The strain normal to the plane of NiAs2 (Pnnm) is to reach -1.7 %, within 0.2 %, by choice of the biaxial strain in the (001) plane. Runs use PBEsol in VASP. No settings other than -1.6, -0.8, +0.8 and +1.6 % are available for runs.

Starting at -0.8 % gives 0.9 %. The value so far is too high. Since a crystal that is stretched in a plane usually gets thinner across it, the next run uses +1.6 %, which gives -1.8 %. This meets the target within the tolerance. The search ends after two runs.